## Search among crystals of space group I4/mmm for a given transverse speed of sound

Candidates are drawn from 14 crystals of space group I4/mmm, and for each in turn the transverse speed of sound is calculated with PBEsol in the unnamed code. The aim is a value of 5.45 km/s, within 0.10 km/s.

The following table gives, for each candidate, the volume per atom as found in earlier calculations.

| candidate | volume per atom (Å³) |
|---|---|
| TaV6 | 13.66 |
| CoCu2 | 11.03 |
| Nb2W3 | 16.30 |
| InNiSn | 19.07 |
| K2Na3F5 | 15.28 |
| HfTi2C3 | 10.75 |
| ZrHf3N4 | 11.50 |
| TaGa3 | 15.39 |
| CrRe2MoO12 | 12.84 |
| Fe2NiPt5 | 13.83 |
| Al3InN4 | 9.53 |
| Ba8Bi4H2O | 33.93 |
| MoSn2 | 19.11 |
| Pb8Te4Se3S | 30.73 |

Earlier results for crystals of space group I4/mmm show that those with a larger volume per atom mostly have a lower transverse speed of sound. This guides the choice of candidate.

The search begins with TaGa3, which gives 2.88 km/s. The result falls short of the target. The next candidate is therefore Al3InN4, whose volume per atom is smaller at 9.53 Å³, and it yields 5.51 km/s. With the target of 5.45 km/s met within the tolerance, the search ends here, after two runs, with this crystal.